For Si6GeSn5 (P3m1), which biaxial strain in the (0001) plane gives a volume per atom of 25.909 Å³? A result within 0.060 Å³ counts. We find out with PBE in Quantum ESPRESSO. Pick from -3, -2, -1 and 0 %. Those are the only settings we can run.

First run: at −3 %, we get 25.498 Å³. With the value too low, we look to what we know: stretching a crystal usually gives it more volume. This points to −1 %, which gives 26.367 Å³. A straight line through the last two points meets the target at roughly −2.1 %. So we try −2 % next. The result is 25.925 Å³. The search ends here, after three runs, since this result meets the target within the tolerance.